We want the strain along [11-20] under uniaxial stress at which W3MoTe8 (P-6m2) has a minimum direct gap of 1.479 eV, to within 0.009 eV. To find it we run HSE06@PBE in GPAW at several settings. The crystal structures were relaxed beforehand with rev-vdW-DF2, not with the method used for these values. Runs are possible only at -2.4, -1.2, 0, +1.2 and +2.4 %.

We start at 0 % and get 1.438 eV. Below target. To learn which way the value moves, we run at -1.2 % as well and obtain 1.483 eV. This is within the tolerance, and the search is complete after two runs.